Searching over the biaxial strain in the (0001) plane to reach a target density for SiC (R3m)

For SiC (R3m), we looked for the biaxial strain in the (0001) plane at which the density was 3.148 g/cm³, give or take 0.006 g/cm³. We ran PET-OMat-S in UPET at one setting after another. We could only run calculations at -1, -0.5, 0, +0.5 and +1 %, so we limited the search to these settings.

We began with a run at 0 %, which gave 3.174 g/cm³. At this point the value was too high. We knew that stretching a crystal usually lowers its density, so we chose +0.5 % as the next setting, on the side that this pointed to. It gave 3.145 g/cm³. The value lay within the tolerance, and the search was complete after two runs. If we interpolated between our runs, exactly 3.148 g/cm³ would come at about +0.448 %.